Calculations with MACE-MPA-0 in MACE 0.3.16 are used to determine the biaxial strain in the (001) plane at which Zr3HfTi2N6 (Amm2) attains a density of 7.815 g/cm³, to within 0.030 g/cm³. The calculations, however, can be carried out only at the settings -3, -1.5, 0, +1.5 and +3 %, and the answer must therefore be sought among these values.

At 0 %, the starting point, the result is 7.661 g/cm³. It is known that stretching a crystal usually lowers its density. With the current value too low, this fixes the side on which the search must continue, and the run with -1.5 % returned 7.817 g/cm³. This lies within the tolerance, and the search ends here.